Calculations with r2SCAN in VASP 6.6.1 are used to find the share of N replaced by As that brings the density of LaN (rock salt) to 5.983 g/cm³ within 0.030 g/cm³. Only the following settings can be evaluated: 0, 25, 50, 75 and 100 %.

An initial run is made at 25 % and gives 6.417 g/cm³. The result lies above the target. To establish the direction, a second run is carried out at 0 %, which yields 6.822 g/cm³. Using a linear estimate from the last two runs, the target lies at about 52 %. The nearest available setting, 50 %, gives 6.168 g/cm³. A linear estimate from the last two runs places the target near 64 %. The run is therefore made at 75 %, the closest available setting, and gives 6.030 g/cm³. The previous step moved toward the target without reaching it. A run further on, at 100 %, yields 5.965 g/cm³. The result is close enough to the target, and the search stops after five runs.